# Target defect formation energy among point defects in crystals that contain nitrogen

The aim is to find, among 13 point defects in crystals that contain nitrogen, a crystal whose defect formation energy is 5.36 eV within 0.30 eV. Each candidate is calculated in turn with LDA in VASP 6.6.1. We list the outward shift of the neighbours of the candidates in the table below. The values are taken from earlier calculations.

| candidate | crystal structure | defect | mean outward shift of neighbours (Å) |
|---|---|---|---|
| ZrN | NiAs type | N vacancy, cell of 35 atoms | 0.0 |
| Y2Sc3AlN6 | P3m1 | Y-on-Sc antisite (site 3 of 3), cell of 36 atoms | 0.1 |
| Si3Ge3N8 | P-6 | N vacancy (next to 3 Ge), cell of 27 atoms | -0.1 |
| HfMoCN | P3m1 | Mo vacancy, cell of 35 atoms | 0.2 |
| Ti4CN | Cmmm | Ti vacancy (next to 1 C and 2 N), cell of 23 atoms | 0.1 |
| HfTi2N2O | I4mm | Ti-on-Hf antisite, cell of 30 atoms | 0.0 |
| ZrHfMoN3 | P3m1 | N vacancy (site 1 of 6), cell of 47 atoms | 0.0 |
| ZrHfN2 | P-3m1 | N vacancy (next to 3 Hf and 3 Zr), cell of 31 atoms | 0.0 |
| ScAlInN3 | P3m1 | Al vacancy, cell of 23 atoms | 0.1 |
| YScN2 | C2/m | Sc-on-Y antisite (site 2 of 2), cell of 24 atoms | -0.1 |
| GaB2AsN2 | Cm | B vacancy (2-fold site), cell of 35 atoms | 0.4 |
| Si5GeN8 | I-4 | Si vacancy (site 2 of 2), cell of 27 atoms | 0.2 |
| AlInSbN | R3m | N vacancy, cell of 27 atoms | -1.0 |

Earlier results for point defects in crystals that contain nitrogen show that those with a larger outward shift of the neighbours mostly have a higher defect formation energy. This guides the choice among the candidates.

1. The first candidate is the Sc-on-Y antisite in YScN2, with a defect formation energy of -0.48 eV.
2. This result is too low, so the next candidate should have a larger outward shift of the neighbours. It is the Mo vacancy in HfMoCN, with an outward shift of the neighbours of 0.2 Å, and gives 5.51 eV.

With 5.51 eV, the Mo vacancy in HfMoCN meets the target of 5.36 eV. The search took two runs.